Reaching a target density in AgO (P4_2/mmc) by adjusting the biaxial strain in the (001) plane

The target is a density of 6.78 g/cm³ for AgO (P4_2/mmc), with a tolerance of 0.01 g/cm³. Runs with PET-OMat-S in UPET are made at different values of the biaxial strain in the (001) plane until it is met. Calculations are available only at -0.75, 0, +0.75 and +1.5 %.

The search begins at 0 %, which yields 6.83 g/cm³. Because stretching a crystal usually lowers its density, the search can respond to a value that is too high in a definite way. It continues with +1.5 %. That run gives 6.73 g/cm³. A linear estimate from the last two results points to about +0.75 %. The closest setting that can be used is +0.75 %. It yields 6.78 g/cm³. This lies within the tolerance of the target, and the search ends.